**Searching crystals with the Heusler structure for a chosen maximum lasting d-shell moment**

One by one, 8 crystals with the Heusler structure are calculated with PBEsol+DMFT in w2dynamics, with the goal of finding a maximum lasting d-shell moment of 3.565 μB within 0.050 μB. Structural relaxation had been carried out beforehand with PBEsol, and these structures were used without change. The DMFT results are for the paramagnetic state at 600 K.

Earlier calculations give the maximum instantaneous d-shell moment of each candidate, as listed in the following table.

| candidate | max. instantaneous moment of a d shell (μB) |
|---|---|
| ZnFeCo2 | 2.7 |
| MnCo2Sn | 3.7 |
| MnCo2Pb | 3.7 |
| MnCo2Si | 3.5 |
| MnAlCo2 | 3.4 |
| MnCo2Ge | 3.6 |
| Co2ReSi | 1.4 |
| MnAu2Sn | 3.9 |

Earlier results for crystals with the Heusler structure show that those with a larger maximum instantaneous d-shell moment mostly have a larger maximum lasting d-shell moment. This trend guides the choice among the candidates.

The first candidate is Co2ReSi, and its maximum lasting d-shell moment comes out as 0.403 μB. Being below the target, this result leads us to MnCo2Sn, which has a larger maximum instantaneous d-shell moment of 3.7 μB. The calculation returns 3.515 μB. The search thus ends with this crystal, which matches the target of 3.565 μB within the tolerance. In total it took two runs.